Matching a wanted Debye temperature within a set of crystals of two elements

The search covered 13 crystals of two elements, and the aim was a Debye temperature of 110.69 K, within 20.00 K. The Debye temperature was obtained for each candidate in turn with PET-OMat-S in UPET 0.3.1. Earlier calculations had already given the volume per atom for every candidate. These values are collected below.

```
candidate,structure,volume per atom (Å³)
Si5C,P3m1,16.84
HgSe,P3_221,29.33
AcLa3,Cu3Au type,38.87
TaW,Cmmm,17.07
NiS,NiAs type,13.33
FeMo2,P-3m1,14.41
Si3P4,P6_3,21.67
VH2,fluorite,6.23
Fe3Ge2,P-6m2,13.68
CrN,rock salt,8.79
GaSb,wurtzite,30.04
FeRu,Fd-3m,12.91
NiIr3,P4/mmm,13.63
```

For crystals of two elements, earlier work had found that the Debye temperature tended to be lower when the volume per atom was larger. This served as a guide in choosing candidates.

For Si5C, the first candidate, the Debye temperature was 636.20 K. The value lay above the target. The next candidate therefore had a larger volume per atom: AcLa3, with 38.87 Å³, which gave 119.21 K. This crystal was therefore the one sought, and the search ended after two runs.